The target is a Young's modulus of 223 GPa, with a tolerance of 9 GPa. There are 10 crystals that contain tin to choose from. We calculate them one at a time, with PBEsol in GPAW. Earlier calculations give the volume per atom of each candidate. The table below lists these values.

```
candidate     structure  volume per atom (Å³)
Si4GeSnC2           I-4                 15.83
ZnCdSn2Sb4          I-4                 32.34
KSn2AsBr2         P-6m2                 29.96
Hf4Ni4Ge3Sn       P-43m                 16.78
Sn3N4             Fd-3m                 13.12
Mg3Sn        Cu3Au type                 21.87
CsSnAs           P6_3mc                 34.81
SiGeSn2O8          Immm                 10.36
PbSnS2             R-3m                 24.56
Ti2GeSnO8          Cmm2                 10.60
```

For crystals that contain tin, a larger volume per atom mostly goes with a lower Young's modulus. Earlier results show this. It helps us pick the next candidate.

The search starts at ZnCdSn2Sb4. There the Young's modulus is 55 GPa. The value lies below the target. The next candidate should have a smaller volume per atom. Hf4Ni4Ge3Sn has 16.78 Å³, and it gives 223 GPa. This crystal fits. The search is over.